At what biaxial strain in the (0001) plane does the minimum direct gap of GePbB2O6 (R-3) reach 4.194 eV, within 0.010 eV? Calculations with PBE in ABINIT 10.8.3 answer the question. The calculations could be run only at -1.5, -1, -0.5 and 0 %.

A first run at 0 % returns 4.116 eV. The first run sat at one end of the range of settings, and its result came out too low. That leaves settings on one side only. The next run, at -1 %, gives 4.269 eV. Drawing a straight line through the last two results points to about -0.51 %. The closest setting we can use is -0.5 %. It gives 4.193 eV. The value falls within the tolerance. With three runs, the search is complete.